Which of 14 crystals that contain zirconium has a density of 5.1 g/cm³, within 0.2 g/cm³? The density is calculated for one candidate at a time, with PET-OMAD-S in UPET 0.3.1.

The mean atomic mass is already available for each candidate. It is shown in the table.

\begin{tabular}{lrr}
\hline
candidate & structure & mean atomic mass (u) \\
\hline
Zr2TeN2 & P6\_3/mmc & 68 \\
ZrHf2TiSi4 & Pmm2 & 76 \\
Zr2TaVSi4 & Pmmm & 66 \\
ZrHf2CN2 & Imm2 & 81 \\
ZrMoC2 & P4/mmm & 53 \\
ZrHfSe4 & R-3m & 98 \\
ZrHfTi2Si4Ge4 & C2 & 64 \\
ZrCuAgHgS4 & I-4 & 74 \\
Zr2Si2SeS & P4mm & 58 \\
ZrTiNbN3 & P3m1 & 46 \\
KYZr2O6 & P4/mmm & 41 \\
ZrO2 & P4\_2/nmc & 41 \\
Zr2Hf2CN3 & Cm & 74 \\
ZrHf2MoN4 & P3m1 & 75 \\
\hline
\end{tabular}

Earlier results for crystals that contain zirconium show that those with a higher mean atomic mass mostly have a higher density. This trend guided the choice of candidates.

The search begins with Zr2Si2SeS, which gives 5.6 g/cm³.

This lies above the target. A lower mean atomic mass is needed. ZrMoC2 has 53 u and gives 7.8 g/cm³.

ZrMoC2 does not follow the rule of thumb. Its result lies further from the target. Other factors besides the mean atomic mass play a part. The search continues. Being too high, the value points to a lower mean atomic mass. Accordingly, KYZr2O6 (41 u) is calculated next, giving 5.0 g/cm³.

This is the crystal that was looked for. No further crystals were checked.